Candidates from 15 crystals of space group R-3m are calculated one by one with PBE in the unnamed plane-wave code until one has a volume per atom of 20.079 Å³ within 0.900 Å³. Known values of mean atomic mass for the candidates are given below.

```
candidate,mean atomic mass (u)
AlAg,67.4
In6As,109.1
MgNi4S8,39.7
Na3LiI4,72.9
Mg4ZnO5,24.3
SnP3,52.9
In4SiGe3O14,42.2
Ge3Sn3N8,49.0
Na4CrPtF12,31.5
Li2Pd3C8S,32.9
Pd3Pb2As,134.8
AlNi,42.8
Ni2Cu5,62.2
LuYSe2F2,76.6
Ta6Cr7,111.5
```

Among crystals of space group R-3m, a higher mean atomic mass has mostly gone with a larger volume per atom in earlier results. The choice is guided by this.

For the first candidate, MgNi4S8, the volume per atom is 18.171 Å³. Since the result is too low, we turn to a higher mean atomic mass and take Ge3Sn3N8 (49.0 u). It gives 11.953 Å³. Against the rule of thumb, Ge3Sn3N8 moved the result away from the target. The mean atomic mass is evidently not the only factor, and the search goes on. Being too low, the result calls for a higher mean atomic mass. LuYSe2F2, with 76.6 u, gives 20.974 Å³. The search therefore ends here, with this crystal as the one sought.